Calculations with SevenNet-l3i5 in SevenNet 0.13.0 are used to find the share of In replaced by Al at which InN (zinc blende) has a Young's modulus of 234.74 GPa, within 8.00 GPa. Calculations can be performed at 0, 25, 50, 75 and 100 % only.

The search starts at 50 %, where the result is 196.30 GPa.

This is too low, and one run does not show which way to go. A second run at 25 % gives 157.30 GPa.

From the last two runs, a linear estimate places the target at about 75 %. At 75 %, the nearest setting available, the result is 237.57 GPa.

With this result inside the tolerance, the workflow finishes after three runs.